We sought the strain along [0001] under uniaxial stress at which the volume per atom of Ag5Pb2O6 (P-31m) reaches 15.732 Å³, within 0.005 Å³, using PET-OMat-S calculations in UPET. Runs are available at -3.6, -2.4, -1.2 and 0 % and at no other settings.

The first run, at 0 %, gives 15.842 Å³. Because stretching a crystal usually gives it more volume, a result that is too high points towards -1.2 %. The calculation at that setting gives 15.806 Å³. A linear estimate based on the last two points places the target near -3.7 %. We therefore ran at -3.6 %, the closest setting available, and obtained 15.735 Å³. This lies within the tolerance, and the search ends here.